For AlB3N4 (Pmm2), the pressure is varied until the minimum direct gap reaches 2.70 eV within 0.01 eV. Each run is a PBE+D3(BJ) calculation in VASP. The data set covers 0, 1, 2, 3 and 4 GPa and no intermediate settings.

The search opens with a run at 3 GPa, which gives 2.62 eV.

The value is below the target. With only one run, the direction is not yet known, so 1 GPa is tried next and gives 2.75 eV.

Following a straight line through the last two points, the target should be reached near 1.8 GPa. At 2 GPa, the closest available setting, the result is 2.70 eV.

This is within the tolerance, so the search ends here.